Let us ask at what pressure the density of PbTiO3 (cubic perovskite) equals 8.4 g/cm³, allowing a tolerance of 0.1 g/cm³. The answer comes from calculations with PBE, made in Quantum ESPRESSO 7.5. Only a discrete set of settings can be examined here, namely 0, 4, 8 and 16 GPa.

The first run, at 0 GPa, gives 8.1 g/cm³.

It helps here to recall that pressure raises the density. The value obtained so far is too low, so the next run uses 4 GPa, on the side this indicates, and yields 8.2 g/cm³.

We moved the right way, though not far enough, and so continue to 16 GPa, which yields 8.7 g/cm³.

Drawing a straight line through the last two results, we expect the target at about 8.8 GPa. The closest setting we can use is 8 GPa. It gives 8.4 g/cm³.

The result meets the target of 8.4 g/cm³ within the tolerance, which ends the search after four runs.